## Locating the pressure that yields a desired lattice parameter c for TiMoCN (R3m)

At which pressure does the lattice parameter c of TiMoCN (R3m) reach 15.17 Å, within 0.01 Å? We answer this with PET-MAD-S 1.6 calculations in UPET 0.3.1. Calculations are available only at 0, 3, 6 and 9 GPa.

The search begins at 0 GPa, with a result of 15.21 Å.

3 GPa is chosen next because the value is too high and pressure usually shortens the lattice parameters. This run gives 15.17 Å.

The search is complete after two runs, since this value matches the target within the tolerance.